### Search over pressure for a wanted density of Zr2Ti4NbN7 (R-3m)

Runs with PET-MAD-S 1.6 in UPET 0.3.1 were made to find the pressure at which Zr2Ti4NbN7 (R-3m) had a density of 6.41 g/cm³, within 0.01 g/cm³. Calculations could be carried out only at 0, 3, 6 and 12 GPa.

The first run, at 6 GPa, gave 6.56 g/cm³. At this point the result was too high. It is known that pressure raises the density. The search therefore moved to 0 GPa, which gave 6.41 g/cm³. This met the tolerance, and no further runs were needed. In total, two runs were made.